Which of 12 films with (11-20) faces has a surface energy of 1.2 J/m², within 0.1 J/m²? The surface energy is calculated for one candidate at a time with PBE in the unnamed code. For each candidate, the mean nearest-neighbour distance is already known from earlier calculations. The values follow.

| candidate | crystal structure | film | mean nearest-neighbour distance (Å) |
|---|---|---|---|
| MgZnCdO3(11-20) | P3m1 | 7.8 Å | 1.954 |
| In3AsP2(11-20) | P3m1 | 4.3 Å | 2.537 |
| CoAg(11-20) | R-3m | 8.1 Å | 2.507 |
| Ge2PbC(11-20) | P-6m2 | 7.9 Å | 2.126 |
| ScAlMgO4(11-20) | R3m | 8.2 Å | 1.911 |
| Cu2TeSe(11-20) | P-6m2 | 8.1 Å | 2.496 |
| CdHgTeS(11-20) | P3m1 | 6.7 Å | 2.583 |
| NaCu4Sb2(11-20) | R-3m | 10.7 Å | 2.635 |
| Pb4SeS3(11-20) | R-3m | 10.7 Å | 2.840 |
| Al2O3(11-20) | R-3c | 9.6 Å | 1.838 |
| AlGaIn2N4(11-20) | P3m1 | 5.1 Å | 1.937 |
| MgBe3O4(11-20) | P3m1 | 4.3 Å | 1.623 |

Earlier results for films with (11-20) faces show that a larger mean nearest-neighbour distance mostly goes with a lower surface energy. This guides the choice among the candidates.

First comes AlGaIn2N4(11-20), with a surface energy of 1.4 J/m². The result lies above the target. Next is Ge2PbC(11-20), with a larger mean nearest-neighbour distance of 2.126 Å. It gives 0.5 J/m². A straight line through the last two results reaches the target at a mean nearest-neighbour distance near 1.979 Å. The closest candidate still left is MgZnCdO3(11-20) (1.954 Å), which gives 1.2 J/m². This crystal matches the target. The search ends after three runs.